A value of the uniaxial strain along z is looked for at which the shortest interatomic distance of SiC (zinc blende) lies within 0.002 Å of 1.883 Å. The calculations are done in the unnamed plane-wave code with PBE. The choice of settings is limited, since a run can be set up only at -3, -1.5, 0, +1.5 and +2.5 %.

First, the calculation is run at 0 %, giving 1.896 Å.

A value that is too high has been obtained. As stretching a crystal usually moves its atoms apart, the next run is made at −3 %. This run yields 1.878 Å.

A linear estimate from the last two runs puts the target at about −2.2 %. Since the nearest setting that can be used is −1.5 %, the next run is made there. It gives 1.887 Å.

The target of 1.883 Å lies between the results for the neighbouring settings −3 % and −1.5 %, but neither result is within the tolerance. No setting meets the target. The closest is −1.5 %, with 1.887 Å. A straight line between the two results reaches the target at about −2.2 %.